Setting share of S replaced by Se to obtain a target density for SiS2 (CdI2 type)

For SiS2 (CdI2 type), the share of S replaced by Se was sought at which the density equalled 2.794 g/cm³ to within 0.100 g/cm³. The runs used r2SCAN+D4 in VASP 6.6.1. Calculations could be carried out only at 0, 25, 50, 87.5 and 100 %.

At 100 %, the first run gave 4.738 g/cm³. A value that was too high came from the first run, which had used the setting at the end of the range. The search therefore continued with 50 % on the only side left, and this run gave 3.838 g/cm³. The change was in the right direction but too small. A run further on, at 25 %, gave 3.336 g/cm³. The last step had gone the right way but not far enough, so the next run was made at 0 %, further on. It gave 2.795 g/cm³. The result lay close enough to the target of 2.794 g/cm³, so the search stopped here.

For reference, the runs described above are listed below in the order in which they were made.

| share replaced (%) | density (g/cm³) |
|---|---|
| 100 | 4.738 |
| 50 | 3.838 |
| 25 | 3.336 |
| 0 | 2.795 |